## A screen of crystals of space group I-4m2 for a given band gap

The question here is which of the 12 crystals of space group I-4m2 comes to a band gap of 5.67 eV, to within 0.20 eV. Calculations are done one candidate at a time, with HSE06 in VASP 6.6.1. Geometry relaxation was done separately with PBE, and the resulting structures were used as they stood.

For reference, the mean atomic mass of every candidate is given below.

| candidate | mean atomic mass (u) |
|---|---|
| Al3Ga2Sb5 | 82.9 |
| Al3Ga2As5 | 59.5 |
| Al2SbP2N | 41.9 |
| Zn5TeS4 | 58.3 |
| Al3Ga2P5 | 37.5 |
| CdHg2Te2Se | 141.3 |
| CsRbSnBr2Cl4 | 71.0 |
| Sc2AsPO8 | 27.0 |
| GeSb2Se4 | 90.3 |
| Ga3AsP2 | 57.7 |
| RbMg2AsS | 48.2 |
| LaTaSi2O8 | 42.0 |

The choice was guided by earlier results for crystals of space group I-4m2: where the mean atomic mass is higher, the band gap is mostly smaller.

1. A first calculation for RbMg2AsS returns 1.60 eV.
2. With the result too low, the next choice is Sc2AsPO8, which has a lower mean atomic mass (27.0 u). The calculation gives 5.78 eV.

That matches 5.67 eV closely enough, so the search stops after two runs.